The aim was to find which of 8 crystals of the CsCl type had a degree of spin polarisation near the Fermi level of 82.9 %, within 0.7 %. The degree of spin polarisation near the Fermi level was calculated for one candidate at a time with PBE in SIESTA. These calculations used structures relaxed previously with PBEsol. For all candidates the mean atomic mass was known in advance:

```
candidate  mean atomic mass (u)
MnNi                         57
CoPt                        127
CoCu                         61
AlFe                         41
FePd                         81
FePt                        125
FeNi                         57
MnZn                         60
```

For crystals of the CsCl type, a higher mean atomic mass had mostly gone with a higher degree of spin polarisation near the Fermi level in earlier results, and this was used to decide which candidate to try.

The first candidate was AlFe, with a degree of spin polarisation near the Fermi level of 76.4 %. Too low, so the search moved to a higher mean atomic mass, choosing MnNi at 57 u. It gave 66.1 %. With MnNi, the result moved away from the target despite its mean atomic mass. The rule of thumb did not hold here, and the search went on. Since the value fell short of the target, FePd, with its higher mean atomic mass of 81 u, was taken next, giving 82.6 %. This crystal met the target within the tolerance, so the search ended here.